### Tuning the volume per atom of WS2 (P6_3/mmc) by biaxial strain in the (0001) plane

The question was at which biaxial strain in the (0001) plane the volume per atom of WS2 (P6_3/mmc) reaches 17.512 Å³, within 0.060 Å³. We answered it with vdW-DF-cx calculations in SIESTA 5.4.2. Runs were only possible at -2, -1, 0, +1 and +2 %.

A first run was made at +2 % and gave 18.254 Å³. Because stretching a crystal usually gives it more volume and the last result was too high, the next setting followed directly: +1 %. Its run gave 17.953 Å³. A straight line through the last two runs reached the target at about −0.5 %. The nearest available setting was 0 %, which gave 17.664 Å³. The change was in the right direction and not large enough, so the next run went further, to −2 %, giving 17.093 Å³. Following a straight line through the last two points, the target should be reached near −0.5 %. We used −1 %, the nearest available setting, and obtained 17.377 Å³. Results for −1 % and 0 %, two neighbouring settings, enclosed the target of 17.512 Å³. Both lay outside the tolerance, so the search stopped without a match. Of the two, −1 % was closer with 17.377 Å³, and a linear estimate put the target at about −0.5 %.